Tuning the volume per atom of SiGe (zinc blende) through the share of Si replaced by Sn

At which share of Si replaced by Sn does the volume per atom of SiGe (zinc blende) come to 22.31 Å³, within 0.30 Å³? This question is answered here with LDA calculations in GPAW 26.7.0. Only the settings 0, 25, 50, 75 and 100 % were available for the runs.

The first run, at 75 %, gives 25.79 Å³. The result is above the target, but with only one run it is not clear in which direction to change the setting, so I ran a second calculation at 50 %, giving 24.04 Å³.

A straight line through the last two runs reaches the target at about 25 %, so the next run was made at the nearest available setting, 25 %, which gives 22.44 Å³. This is close enough to the target of 22.31 Å³, so the search ended after three runs.